For PrO2 (fluorite), the pressure is varied until the maximum zone-centre phonon frequency without LO shift equals 477 cm⁻¹ within 2 cm⁻¹. Each run is a PBEsol calculation in VASP. The accessible settings are limited to 0, 4, 8 and 12 GPa.

A first calculation at 0 GPa returns 435 cm⁻¹. The first run used an end setting of the range and the result was too low. Only settings on one side remain. The next run uses 4 GPa, which gives 449 cm⁻¹. The last two runs, joined by a straight line, give an estimate of about 12.0 GPa. The next run is at 12 GPa, the nearest setting available, and gives 478 cm⁻¹. 478 cm⁻¹ at 12 GPa is within tolerance. The search is complete.